Which biaxial strain in the (001) plane gives FeNi3 (Cu3Au type) a density of 8.588 g/cm³, within 0.007 g/cm³, is the question here, and calculations with EAM in LAMMPS settle it. Runs are available at -1, 0, +1 and +2 % and at no other settings.

The search starts at 0 %, where the result is 8.674 g/cm³. The value so far is too high. Since stretching a crystal usually lowers its density, the search moves to +2 %, which gives 8.591 g/cm³. The value now falls within the tolerance, which ends the search after two runs.